## Screening crystals of space group Fm-3m for a target formation energy

Out of 12 crystals of space group Fm-3m, I want one whose formation energy comes to -3.306 eV/atom within 0.050 eV/atom. The calculations use SevenNet-l3i5+D3(BJ) in SevenNet 0.13.0, and I do them for one candidate at a time. The mean atomic mass of each candidate is known in advance, as listed here.

```
candidate   mean atomic mass (u)
Rb2NaAlF6                   33.5
Cs2NaLaCl6                  64.0
Ba2YSbO6                    58.1
HfTiPb2O6                   73.7
Rb2KAlF6                    35.1
Sr2ZrTiO6                   41.0
Rb2KAsF6                    39.9
Ba2ZrTiO6                   51.0
Ba2ZrSnO6                   58.1
Ba2SnPbO6                   69.7
Li6CdBr8                    52.9
Ba2TiSnO6                   53.7
```

For crystals of space group Fm-3m, earlier results link a higher mean atomic mass to a higher formation energy in most cases. That guided which candidate I took.

Starting with Ba2ZrSnO6, I obtain a formation energy of -2.847 eV/atom.

The value lies above the target, which points to a lower mean atomic mass. The next candidate is Ba2ZrTiO6, with 51.0 u, and it yields -3.254 eV/atom.

Above the target, so next comes Sr2ZrTiO6, whose mean atomic mass is lower at 41.0 u. It gives -3.254 eV/atom.

That is too high, so the next candidate should have a lower mean atomic mass. I chose Rb2KAsF6, whose mean atomic mass is 39.9 u. It gives -2.641 eV/atom.

With Rb2KAsF6 the result moved away from the target. So mean atomic mass alone does not settle it, and I continue. Since the result is above the target, I picked a crystal with a lower mean atomic mass: Rb2NaAlF6, at 33.5 u. It gives -3.296 eV/atom.

This crystal meets the criterion, so I stopped after five runs.